Setting the biaxial strain in the plane normal to [001] to reach a chosen pressure in HfO2 (P2_1/c)

At which biaxial strain in the plane normal to [001] does the pressure of HfO2 (P2_1/c) come to 7.6 GPa? We accept results within 0.9 GPa. The calculations use r2SCAN in the unnamed plane-wave code. The runs are limited to -2.65, -0.62, -0.47 and +3.97 %.

We begin with a run at −0.62 %. It gives 1.8 GPa.
The value so far is too low. We know that stretching a crystal lowers the pressure in it. So the next run used −2.65 %. It gave 7.9 GPa.
This is within the tolerance, and the search is finished.
To reach exactly 7.6 GPa, interpolation between the runs suggests a setting of about −2.550 %.